Selecting from crystals of space group R3m by elastic constant C44

Here we search 9 crystals of space group R3m for an elastic constant C44 of 28.92 GPa within 1.00 GPa. We run PET-OMat-S calculations in UPET 0.3.1, one candidate after the other. Earlier calculations provide the mean nearest-neighbour distance for all candidates, listed here.

```
candidate     mean nearest-neighbour distance (Å)
Cu3Ag2BrCl4                                  2.41
CoPtRu2Si8                                   2.39
MnZnSeS                                      2.61
Al2Ga3Bi2Sb3                                 2.71
Al2SbAs                                      2.54
Ga3B2P5                                      2.15
Mg2Zn2CdS5                                   2.41
ScGaIn3N5                                    2.10
Al3Ga4As7                                    2.49
```

Among crystals of space group R3m, a larger mean nearest-neighbour distance has mostly gone with a lower elastic constant C44 in earlier results. This tells us where to look first.

The search starts at Ga3B2P5, and the elastic constant C44 we obtain is 56.61 GPa.

Since we are above the target, we move to a larger mean nearest-neighbour distance. The candidate is Al3Ga4As7 (2.49 Å), and it gives 34.96 GPa.

The linear estimate gives a mean nearest-neighbour distance of about 2.58 Å. The nearest candidate left is MnZnSeS, whose mean nearest-neighbour distance is 2.61 Å, and its result is 21.50 GPa.

Drawing a straight line through the two latest results, we expect the target at a mean nearest-neighbour distance of about 2.54 Å. We take Al2SbAs, at 2.54 Å, and obtain 28.70 GPa.

Al2SbAs meets the target with 28.70 GPa, after four runs.